### A target volume per atom for WMoB4 (R-3m) and the biaxial strain in the (10-10) plane that yields it

We vary the biaxial strain in the (10-10) plane for WMoB4 (R-3m). The goal is a volume per atom of 9.225 Å³, within 0.020 Å³. The calculations use PET-OMAD-S in UPET. Only a fixed set of settings is available. These are -1.5, -0.75, 0, +0.75 and +1.5 %.

A first run at 0 % gives 9.040 Å³. Our value is too low. It is known that stretching a crystal usually gives it more volume. This points to +1.5 % as the next setting. With +1.5 %, the value is 9.234 Å³. The result agrees with 9.225 Å³ within the tolerance. The search ends after two runs.